Calculations with PET-MAD-S 1.6 in UPET 0.3.1 were run on 12 crystals that contain bismuth, one at a time, to find one whose maximum zone-centre phonon frequency without LO shift reached 338 cm⁻¹ within 20 cm⁻¹. Known beforehand, the mean atomic mass of each candidate is listed below.

```
candidate             mean atomic mass (u)
YPdBi (half-Heusler)                 134.8
K2TaBiO6 (P4/mmm)                     56.4
Al2GaBiAs2 (I-4m2)                    80.4
Ag3Bi2AsSe6 (P-3m1)                  107.5
LiHg2Bi (Heusler)                    154.3
GaBiAsP (Pmm2)                        96.1
AlTlBi2 (P4/mmm)                     162.3
BiSbO4 (Cmmm)                         65.8
TaBiSe4 (I4_1/a)                     117.6
AlInBi2 (Pmmm)                       139.9
AlGa2BiAs2 (I-4m2)                    87.5
AgBiSe2 (R-3m)                       118.7
```

Among crystals that contain bismuth, a higher mean atomic mass had mostly gone with a lower maximum zone-centre phonon frequency without LO shift in earlier results. The search was steered by this.

A first calculation on LiHg2Bi gave a maximum zone-centre phonon frequency without LO shift of 93 cm⁻¹.

Result too low. Moved to a lower mean atomic mass with TaBiSe4 (117.6 u): 248 cm⁻¹.

The last two results, joined by a straight line, placed the target near a mean atomic mass of 96.3 u. The nearest candidate left, GaBiAsP at 96.1 u, was run next and gave 291 cm⁻¹.

A straight line through the last two results put the target at a mean atomic mass of about 72.6 u. Of those left, BiSbO4 came nearest (65.8 u) and gave 696 cm⁻¹.

A linear estimate gave a mean atomic mass of about 92.6 u for the target. Among the remaining crystals, AlGa2BiAs2 (87.5 u) came nearest. It gave 354 cm⁻¹.

The value fell within the tolerance, so the search ended with this crystal.